# Matching a wanted band gap among crystals that contain germanium

The question is which of 12 crystals that contain germanium reaches a band gap of 0.87 eV, within 0.05 eV. We answer it by calculating one candidate after the other with HSEsol in VASP 6.6.1. We did not relax the structures with the same method: that step had already been done with rVV10. Before any calculation, we already know the mean atomic mass of each candidate, as listed below.

```
candidate     structure  mean atomic mass (u)
ScGeSnSbTe5        P3m1                 110.7
Ge2As2Te5         P-3m1                 103.7
GeSnTeSe             Pm                  99.5
GeBi2Te4           R-3m                 143.0
GeO              P4/nmm                  44.3
PtGeSe2S2          P2/m                  81.6
Ge2Sn2TeSe2S         Pm                  87.5
ScGe2SbTe5         P3m1                 105.6
GeSnO2             P4mm                  55.8
GeBi2Te2S2          R3m                 115.7
Ge3SnO4            I4mm                  50.1
GeSnF4             P2_1                  44.6
```

To choose the next candidate, we use a trend seen in earlier results for crystals that contain germanium: where the mean atomic mass is higher, the band gap is mostly smaller.

The first candidate is Ge2As2Te5, and its band gap comes out as 0.57 eV.

The value lies below the target. Moving to a lower mean atomic mass, we calculate GeSnTeSe, whose mean atomic mass is 99.5 u, and get 0.81 eV.

Since we are below the target, we choose a crystal with a lower mean atomic mass. Ge2Sn2TeSe2S, at 87.5 u, gives 0.87 eV.

This crystal meets the requirement, which completes the search.